Exercise: finding a wanted product of resistivity and mean free path among crystals of space group P4/mmm

We are given 8 crystals of space group P4/mmm. We look for one whose product of resistivity and mean free path equals 9.3 ×10⁻¹⁶ Ω m² to within 0.1 ×10⁻¹⁶ Ω m². Each candidate is calculated separately with AM05 in VASP. Before starting, we collect the Fermi velocity of each candidate. These results come from earlier calculations and appear in the table below.

\begin{tabular}{lr}
\hline
candidate & mean Fermi velocity (×10⁵ m/s) \\
\hline
AuPd & 5.155 \\
NbRh & 6.174 \\
ZnNi & 7.266 \\
AgAu & 12.021 \\
AlNi & 7.123 \\
NiCu & 2.838 \\
NiRu & 3.703 \\
CuAu & 9.724 \\
\hline
\end{tabular}

Earlier results for crystals of space group P4/mmm show a trend. Those with a higher Fermi velocity mostly have a larger product of resistivity and mean free path. We use this to guide the choice.

A first calculation for NbRh yields a product of resistivity and mean free path of 5.6 ×10⁻¹⁶ Ω m².

We are below the target. We therefore move to a higher Fermi velocity. The candidate AgAu has 12.021 ×10⁵ m/s and gives 9.3 ×10⁻¹⁶ Ω m².

That is close enough to 9.3 ×10⁻¹⁶ Ω m². This crystal is our answer.